The question is at which biaxial strain in the (10-10) plane the volume per atom of Ti2AlN (P6_3/mmc) reaches 13.227 Å³, within 0.010 Å³. This is answered by calculations with SevenNet-0 in SevenNet. Runs can only be performed at the following settings: -1, -0.5, 0, +0.5 and +1 %.

The first run, at +0.5 %, gives 13.362 Å³. The value so far is too high. Since stretching a crystal usually gives it more volume, the next run uses -0.5 %, which gives 13.230 Å³. This falls within the tolerance, so the search is complete after two runs.